For HfN (NiAs type), the pressure is varied until the lattice parameter c is 5.36 Å within 0.01 Å. All runs use LAK in VASP. No settings other than 0, 5, 10 and 15 GPa are available for runs.

The first run, at 10 GPa, gives 5.39 Å. So far the result is too high, and because pressure usually shortens the lattice parameters, the search moves to 15 GPa: 5.36 Å. This is within the tolerance. The search is complete after two runs.